We have 9 crystals that contain copper and want one with a mean nearest-neighbour distance of 2.654 Å, within 0.009 Å. The mean nearest-neighbour distance is calculated for one candidate at a time, with r2SCAN using the unnamed plane-wave code.

Each candidate's mean atomic mass is known in advance. The values are as follows.

```
candidate      structure  mean atomic mass (u)
SrCu2N2             P2/m                  48.5
CuPtS2            P4/mmm                  80.7
La2GaNi8Cu         P-6m2                  73.4
AlCuAu      half-Heusler                  95.8
TiAlNiCu           F-43m                  49.3
HfCu2Se3            C2/m                  90.4
CuPdSn            I4/mmm                  96.2
CaCuAuSn2             P1                 107.6
Al6Cu3Ir            P3m1                  54.5
```

Since earlier results for crystals that contain copper show that a higher mean atomic mass mostly goes with a larger mean nearest-neighbour distance, we can use the mean atomic mass to guide the choice.

Our first choice is AlCuAu, and its mean nearest-neighbour distance turns out to be 2.526 Å. Below the target: a higher mean atomic mass is needed, and CaCuAuSn2, at 107.6 u, gives 2.740 Å. A linear estimate from the two most recent results suggests a mean atomic mass of roughly 102.9 u. The closest candidate left is CuPdSn, at 96.2 u, which yields 2.654 Å. This crystal therefore meets the target, and the search stops after three runs.